The aim is to find which of 11 crystals that contain rubidium has a refractive index of 1.60, to within 0.01. The refractive index is calculated for one candidate at a time with PBEsol in Quantum ESPRESSO 7.5. The minimum direct gap of each candidate, known from earlier calculations, is listed below.

```
candidate                  minimum direct gap (eV)
RbCdF3 (cubic perovskite)                    4.598
RbKH2 (P4/mmm)                               3.238
Rb2PtCl6 (Fm-3m)                             1.784
RbI (rock salt)                              3.793
RbCl (CsCl type)                             5.044
Rb3BrCl2 (P-3m1)                             4.427
RbF (rock salt)                              5.768
RbBr (rock salt)                             4.227
RbNaF2 (P4/mmm)                              4.962
Rb4HCl3 (P4/mmm)                             3.449
Cs3RbI4 (Im-3m)                              3.514
```

In earlier results for crystals that contain rubidium, those with a larger minimum direct gap have mostly had a lower refractive index. This trend, which holds for crystals that contain rubidium, is used to guide the choice.

The first candidate is Cs3RbI4, with a refractive index of 1.86. The result exceeds the target, so a crystal with a larger minimum direct gap is needed. RbF, with 5.768 eV, gives 1.46. The last two results, joined by a straight line, reach the target at a minimum direct gap of approximately 4.979 eV. The next candidate is therefore RbNaF2 (4.962 eV), giving 1.43. RbNaF2 goes against the expected trend, moving the result away from the target. Other factors besides the minimum direct gap must matter. As the result is too low, the search moves to a smaller minimum direct gap, choosing RbI (3.793 eV). This gives 1.69. A straight line through the last two results puts the target at a minimum direct gap of about 4.198 eV. Of the candidates left, RbBr comes nearest (4.227 eV), and it gives 1.61. This crystal is therefore the one that was looked for, and no further candidates need checking.